We vary the pressure for TaSbAs2Cl2 (P3m1). The goal is a density of states near the Fermi level of 0.657 states/eV per atom, within 0.040 states/eV per atom. The calculations use LDA in GPAW. These calculations start from structures relaxed with PBE+D3(BJ). Only a fixed set of settings is available. These are 0, 2, 4 and 8 GPa.

We start at 2 GPa. The result is 0.763 states/eV per atom. Too high so far. A single run cannot show the direction. We therefore try 0 GPa, which gives 0.778 states/eV per atom.

The result moved away from the target. We therefore try 4 GPa, in the other direction. The result is 0.745 states/eV per atom. We moved toward the target but did not reach it. We continue to 8 GPa. This gives 0.537 states/eV per atom. The target, 0.657 states/eV per atom, falls between the results for 4 GPa and 8 GPa. No setting lies between these two. Neither result is close enough. The best available is 4 GPa, which gives 0.745 states/eV per atom. Linear interpolation puts the target at about 5.7 GPa.